**Lattice parameter a of KI (rock salt) as a function of pressure**

The question addressed here is at which pressure the lattice parameter a of KI (rock salt) comes to 6.92 Å within 0.03 Å. Calculations with PET-OMat-S in UPET provide the answer. Runs can be carried out at 0, 1.5, 3 and 4.5 GPa, and at no other setting.

At 0 GPa, the initial run gives 7.19 Å.

The value obtained so far is too high. Since pressure usually shortens the lattice parameters, the next run uses 1.5 GPa, which gives 6.93 Å. This is within the tolerance, and the search ends after two runs.